Calculations with PBEsol in the unnamed code are used to find out at which share of S replaced by Se the band gap of Zn2CdHgS4 (Pm) equals 0.36 eV, within 0.03 eV. Only the following settings are available for runs: 0, 25, 50 and 100 %.

The run at 0 % comes first and gives 0.76 eV. The result at the extreme setting exceeds the target, which leaves settings on a single side. Of these, 25 % is the next to run, and it returns 0.43 eV. The last step went the right way but not far enough, so we go further, to 50 %. This gives 0.36 eV. The value falls within the tolerance, so no further runs are needed. In all, the search took three runs.